Finding the biaxial strain in the (0001) plane that gives Sn2SeS3 (P3m1) a target density

We want the density of Sn2SeS3 (P3m1) to come to 5.013 g/cm³, give or take 0.010 g/cm³, and we look for the biaxial strain in the (0001) plane that does this. Each run is a PBE+D3(BJ) calculation in VASP. We can only run the calculation at the following settings: -2, -1, 0, +1 and +2 %.

We begin with 0 %, which gives 4.893 g/cm³. So far the result is too low. We know that stretching a crystal usually lowers its density, and this tells us which side to move to. The next setting is -2 %, and it gives 5.016 g/cm³. This matches the target of 5.013 g/cm³ within the tolerance, so the search stops after two runs. To hit 5.013 g/cm³ exactly, interpolation between the runs suggests about -1.95 %.